Find the strain along [110] under uniaxial stress for which the transverse strain of Na2Te (antifluorite) equals −0.37 %, within 0.04 %. The calculations use PBE and run in CP2K. The runs can be done at -1.6, -0.8, +0.8 and +1.6 %. No other settings are possible.

Start with −1.6 %. The calculation returns 0.37 %.

The value so far is too high. We know that a crystal that is stretched in one direction usually shrinks across it. So the next setting is −0.8 %, on the side this points to. It gives 0.18 %.

A linear estimate from the last two runs gives about +1.52 %. The nearest available setting is +1.6 %. There we get −0.38 %.

This value is close enough to the target of −0.37 %. The search stops here.